## Finding the biaxial strain in the (100) plane that gives La2InNi2 (P4/mbm) a target mean nearest-neighbour distance

For La2InNi2 (P4/mbm) we ask which biaxial strain in the (100) plane gives a mean nearest-neighbour distance of 2.770 Å within 0.001 Å. The answer comes from a series of PBEsol calculations carried out in VASP. Only 0, +1.2, +2.4 and +3.6 % can be chosen as settings for a run.

The first run, at 0 %, gives 2.781 Å. The first run used a setting at one end of the range, and its value came out too high. That leaves only settings on one side, so the next run uses +2.4 %, which gives 2.760 Å.

A straight line through the last two runs reaches the target at about +1.3 %. The nearest setting available is +1.2 %, and it gives 2.770 Å. Since this lies within the tolerance, we stop here.